Tuning the pressure of PbS (zinc blende) by volume per atom

We looked for the volume per atom at which PbS (zinc blende) has a pressure of -2.4 GPa, to within 0.1 GPa, using r2SCAN in VASP. Runs were only possible at 33.811, 34.525, 34.89, 35.244, 35.963, 36.683, 36.721, 37.048, 38.126 and 38.481 Å³.

We started at 36.683 Å³, which gave -0.7 GPa. Because a smaller volume means a higher pressure and the last result was too high, the next setting followed directly: 36.721 Å³. Its run gave -0.8 GPa. Following a straight line through the last two points, the target should be reached near 37.329 Å³. We used 37.048 Å³, the nearest available setting, and obtained -1.1 GPa. Drawing a straight line through the last two results put the target near 38.465 Å³. The closest setting we could use was 38.481 Å³. It gave -2.3 GPa. That result met the target of -2.4 GPa, and no further runs were made.